Here the search runs over crystals, not settings: 8 crystals that contain lead, each calculated in turn with PBE+U in VASP 6.6.1, until one has an effective hole mass of 0.490 mₑ within 0.009 mₑ. All structures had first been relaxed with a separate method, PBEsol.

Earlier calculations give the minimum direct gap of each candidate:

| candidate | minimum direct gap (eV) |
|---|---|
| MgPbSeS (P3m1) | 1.8 |
| Zn2Pb2TeSe3 (Pm) | 1.1 |
| Ti2GePbO6 (P4/mmm) | 2.4 |
| CdPbSeS (P3m1) | 1.6 |
| HgPbSeS (P3m1) | 0.5 |
| ZnPbSeS (P3m1) | 1.5 |
| HfTiPb2O6 (P4/mmm) | 2.3 |
| ZrTiPb2O6 (P4/mcc) | 2.2 |

We can use a trend from earlier results: in crystals that contain lead, a larger minimum direct gap usually comes with a smaller effective hole mass.

1. The calculation for ZnPbSeS, the first candidate, gives 0.565 mₑ.
2. Too high. We pick a crystal with a larger minimum direct gap, MgPbSeS (1.8 eV), and get 0.601 mₑ.
3. The result for MgPbSeS moved away from the target, against the rule of thumb, so minimum direct gap is not all that counts. We continue the search. To come down, we choose Ti2GePbO6, whose minimum direct gap is larger, at 2.4 eV. Its result is 0.436 mₑ.
4. A linear estimate from the last two results points to a minimum direct gap near 2.2 eV. The closest remaining candidate is ZrTiPb2O6, at 2.2 eV, which gives 0.486 mₑ.

That is close enough to the target of 0.490 mₑ, so this crystal is the answer.